Question: at which pressure does the longitudinal speed of sound of Si (P6_3/mmc) reach 8.784 km/s, within 0.020 km/s? The answer is obtained from PBEsol calculations in Quantum ESPRESSO. Calculations are available only at 0, 2, 4 and 8 GPa.

The search begins at 0 GPa with a result of 8.663 km/s. Run 1 was placed at a boundary setting and returned a value below the target. All remaining candidates lie on one side of it. The next run, at 2 GPa, returned 8.789 km/s. The deviation from the target 8.784 km/s is within the tolerance, so the search stops here. An interpolated estimate of the setting for exactly 8.784 km/s is 1.92 GPa.